**Tuning the transverse strain of CaIn (CsCl type) by adjusting the strain along [111] under uniaxial stress**

For CaIn (CsCl type), the aim is a transverse strain of 0.11 % within 0.02 %. The strain along [111] under uniaxial stress is varied, and each setting is calculated with r2SCAN in VASP. The calculations are restricted to the following settings: -2, -1, +1 and +2 %.

The first run, at +1 %, gives -0.12 %. With the value too low, the choice of the next setting follows from the fact that a crystal that is stretched in one direction usually shrinks across it. Accordingly, -2 % is tried next, and it yields 0.24 %. From a straight line through the latest two values, the target falls at roughly -0.9 %. Running the nearest setting, -1 %, gives 0.12 %. Since this matches the target of 0.11 % within the tolerance, no further runs are needed.